Pressure as a means of setting the lattice parameter c of SrHfSb6 (Cm)

Calculations with RPBE, run in SIESTA, are used to locate the pressure at which the lattice parameter c of SrHfSb6 (Cm) comes to 5.9868 Å, with a tolerance of 0.0200 Å. Calculations are available at 0, 1.5, 3 and 6 GPa and at no other settings.

The first run, at 0 GPa, gives 6.1105 Å.

So far the result is too high. It is known that pressure usually shortens the lattice parameters, and this points the search toward 1.5 GPa. The value there is 6.0370 Å.

The linear estimate from the last two runs is about 2.5 GPa, and the nearest available setting, 3 GPa, yields 5.9491 Å.

No available setting meets the target of 5.9868 Å within the tolerance. It lies between the results for 1.5 GPa and 3 GPa, which are neighbours, and the nearer one is 3 GPa, giving 5.9491 Å. Joining the two results by a straight line gives about 2.4 GPa.